Problem: which of 8 films that contain tellurium has an ionisation energy of 5.50 eV, to within 0.06 eV? We calculate the ionisation energy with r2SCAN+D4 in VASP, one candidate at a time. Before the calculations, all structures were relaxed with a different method, PBEsol. Previous calculations have already given the band gap of all candidates, summarised below.

| candidate | crystal structure | film | band gap (eV) |
|---|---|---|---|
| LiTeH(110) | Pmc2_1 | 7.4 Å | 3.107 |
| Ag2Te(010) | P2_1/c | 4.4 Å | 0.502 |
| TeO2(101) | P4_32_12 | 8.1 Å | 2.659 |
| BiSb3Te4Se2(010) | Cm | 8.4 Å | 0.921 |
| CdTe(10-10) | wurtzite | 15.9 Å | 1.645 |
| SrTe(110) | rock salt | 18.7 Å | 1.772 |
| HgTe(10-10) | wurtzite | 16.0 Å | 0.435 |
| MgZnTe2(11-20) | R3m | 8.8 Å | 2.670 |

In earlier work on films that contain tellurium, crystals with a larger band gap mostly had a higher ionisation energy. We rely on this trend, within films that contain tellurium, to pick the next candidate.

The first candidate is TeO2(101), and its ionisation energy comes out as 6.28 eV. The value exceeds the target, so CdTe(10-10), with a smaller band gap of 1.645 eV, comes next and gives 5.48 eV. This crystal matches the target of 5.50 eV, and the search ends after two runs.